Search for the thickness of a film with (010) faces that gives AlGa2InP4 (Cm) a target ionisation energy

Sought: the thickness of a film with (010) faces at which the ionisation energy of AlGa2InP4 (Cm) reaches 5.66 eV, within 0.01 eV. This is answered by calculations with PBE in VASP 6.6.1. Only the settings 4, 5.9, 7.9 and 9.9 Å can be used for runs.

First, 5.9 Å is tried, giving 5.46 eV. The result falls short of the target. To learn the direction, a second run is made at 9.9 Å. It gives 5.40 eV. The last step went the wrong way. On the other side, 4 Å gives 5.66 eV. The target of 5.66 eV is met within the tolerance. The search is complete after three runs.